Tuning the density of states near the Fermi level of MnTe (NiAs type) by biaxial strain in the (11-20) plane

This page records a search for the biaxial strain in the (11-20) plane that brings the density of states near the Fermi level of MnTe (NiAs type) to 0.53 states/eV per atom (tolerance 0.01 states/eV per atom), using LDA as implemented in GPAW 26.7.0. The crystal structures used here had previously been relaxed with PBEsol. Results can be obtained at 0, +0.5, +1 and +1.5 %, but not at intermediate or further settings.

Starting at 0 %, the calculation returns 0.56 states/eV per atom. The value from the first run, taken at an end of the range, was too high. Since the search cannot go further in that direction, it proceeds to +1 %, where the value is 0.50 states/eV per atom. Fitting a straight line to the two most recent points suggests about +0.50 %. The closest setting that can be used is +0.5 %, where the result is 0.53 states/eV per atom. This agrees with the target of 0.53 states/eV per atom within the tolerance, and the search ends after three runs.

All of the runs discussed so far are collected in the table below, in chronological order.

```json
[
  {"strain (%)": 0, "DOS within 0.2 eV of the Fermi level (states/eV per atom)": 0.56},
  {"strain (%)": 1, "DOS within 0.2 eV of the Fermi level (states/eV per atom)": 0.50},
  {"strain (%)": 0.5, "DOS within 0.2 eV of the Fermi level (states/eV per atom)": 0.53}
]
```